# Search for a given formation energy among crystals that contain indium

The question addressed here is which of 11 crystals that contain indium has a formation energy of -1.09 eV/atom, within 0.09 eV/atom. The formation energy is calculated for one candidate at a time with PBEsol in CP2K.

Each candidate's mean atomic mass has been determined previously and is shown below.

| candidate | mean atomic mass (u) |
|---|---|
| InAuTe2 (P3m1) | 142 |
| In3NiPd (P3m1) | 102 |
| Ca3InO (Pm-3m) | 50 |
| Sc4InN5 (R-3m) | 36 |
| Sc3AlIn2N6 (Cm) | 40 |
| Al4GaInN6 (Cm) | 31 |
| LiIn (Fd-3m) | 61 |
| Sc2GaInO6 (R3) | 37 |
| AlInO3 (R32) | 38 |
| YV2InO8 (I-4) | 36 |
| Y2ScInN4 (R-3m) | 49 |

The choice of candidates rests on earlier findings for crystals that contain indium, according to which their mean atomic masses and formation energies mostly increase together.

Starting with In3NiPd, the calculated formation energy amounts to -0.33 eV/atom. Since the value exceeds the target, the search turns to a crystal with a lower mean atomic mass, namely LiIn (61 u). The result is -0.31 eV/atom. The calculation for LiIn departs from the target rather than approaching it. This indicates that other factors besides the mean atomic mass play a part. The search goes on. As the result is too high, Al4GaInN6 is chosen next, its mean atomic mass of 31 u being lower. It produces -1.06 eV/atom. This crystal is therefore the one sought, and the search concludes.